## Worked example: the biaxial strain in the (0001) plane at which Mo2TeSe3 (P3m1) reaches a given effective hole mass

At what biaxial strain in the (0001) plane does the effective hole mass of Mo2TeSe3 (P3m1) reach 1.399 mₑ, to within 0.050 mₑ? We answer this with calculations using PBE in GPAW 26.7.0. It should be borne in mind that the atomic positions and cell shapes come from a prior relaxation with PBE+D3(BJ). Only the settings -2.4, -1.2, 0, +1.2 and +2.4 % can be computed. Intermediate values are not available.

We begin at -2.4 % and obtain 1.873 mₑ. The opening run, at an extreme setting, gave too high a value. That leaves settings on a single side. Next is 0 %, with a result of 1.196 mₑ. From a linear estimate, about -0.7 % should hit the target. The closest available setting is -1.2 %, and its result is 1.427 mₑ. This lies within the tolerance, so we are finished after three runs.